Crystals that contain tantalum selected by their elastic constant C11

One by one, 10 crystals that contain tantalum are calculated with PET-OMAD-S in UPET, with the goal of finding an elastic constant C11 of 495.49 GPa within 20.00 GPa. The formation energy of every candidate is already known from earlier calculations and is collected below.

| candidate | formation energy (eV/atom) |
|---|---|
| HfTa4WC6 (P3m1) | -0.617 |
| TiTaCu2 (Heusler) | 0.087 |
| Ti3Ta2Al11 (P4mm) | -0.348 |
| Zr2TaC3 (I4/mmm) | -0.892 |
| TaMoN (P3m1) | -0.653 |
| ZrTaCu2 (P-6m2) | 0.226 |
| Ta2NbCN2 (P-6m2) | -1.022 |
| Ta4WC5 (I4/m) | -0.508 |
| Ta4C3N (Pm-3m) | -0.800 |
| TaNb2P3 (I4/mmm) | -0.649 |

Among crystals that contain tantalum, a higher formation energy has mostly gone together with a lower elastic constant C11 in earlier results, and the search makes use of this.

Starting with TiTaCu2, we obtain an elastic constant C11 of 142.61 GPa.

Being below the target, this result leads us to TaMoN, which has a lower formation energy of -0.653 eV/atom. The calculation returns 396.90 GPa.

Fitting a straight line to the last two results places the target at a formation energy of about -0.940 eV/atom. Among those left, Zr2TaC3 with -0.892 eV/atom comes closest, and the calculation returns 438.08 GPa.

As the value is too low, the next candidate should have a lower formation energy. For Ta2NbCN2, with -1.022 eV/atom, the calculation gives 500.13 GPa.

This crystal is therefore the one being looked for, and the search stops.